This entry documents a search among 12 crystals that contain lanthanum for a formation energy of -3.339 eV/atom (tolerance 0.100 eV/atom), evaluating candidates individually with LDA in Quantum ESPRESSO. The candidates and their known mean atomic mass are as follows.

| candidate | structure | mean atomic mass (u) |
|---|---|---|
| LaMgSi | I4_1md | 63.8 |
| LaInO3 | P3m1 | 60.3 |
| La4Te3S | Pm-3m | 121.3 |
| SrLaCu4Si4 | Cmmm | 59.3 |
| LaNi2P2 | I4/mmm | 63.6 |
| LaYO3 | P2_1/m | 55.2 |
| NaLaSn2O6 | Pmm2 | 49.5 |
| SrLa3 | Cu3Au type | 126.1 |
| SrLaGe4 | P6/mmm | 86.2 |
| LaSc3N | Pm-3m | 57.6 |
| La2ScHf | Pmm2 | 125.3 |
| La2AlGaO6 | R-3 | 47.1 |

Among crystals that contain lanthanum, a higher mean atomic mass has mostly gone with a higher formation energy in earlier results, and the search uses this as a guide.

1. The search starts with SrLaCu4Si4, which gives -0.526 eV/atom.
2. As the result exceeds the target, the next candidate should have a lower mean atomic mass. La2AlGaO6, with 47.1 u, yields -3.392 eV/atom.

This crystal is the one that was sought, and the search ends here.